The target was a band gap of 1.85 eV, with a tolerance of 0.20 eV, and the candidates were 13 crystals of three elements. Each run used r2SCAN0 in VASP and covered a single candidate. We took the crystal structures as previously relaxed with PBEsol. The mean atomic mass of each candidate was already known and was listed in the table below.

| candidate | structure | mean atomic mass (u) |
|---|---|---|
| CdPtF6 | R-3 | 52.68 |
| GaIn3O6 | R-3 | 51.02 |
| Zn3CdSe4 | P-43m | 78.05 |
| Al2InN3 | P-3m1 | 35.13 |
| SiCO4 | I4_1md | 17.35 |
| BaGeO3 | P2_12_12_1 | 51.59 |
| AlAgO2 | P6_3/mmc | 41.71 |
| TiGeO3 | cubic perovskite | 33.70 |
| CaClF | P4/nmm | 31.51 |
| ScAgO2 | I4_1/amd | 46.21 |
| ZrTiO4 | P-4m2 | 33.85 |
| ZnIn2Se4 | I-4 | 87.27 |
| HgZnTe2 | P-4m2 | 130.29 |

For crystals of three elements, earlier results indicated that a higher mean atomic mass mostly went with a smaller band gap. We used this to choose among the candidates.

A first run was made for SiCO4, giving 8.25 eV.

The last value exceeded the target, so HgZnTe2, with its higher mean atomic mass of 130.29 u, was calculated next, giving 1.84 eV.

This crystal met the target within the tolerance, and the search ended after two runs.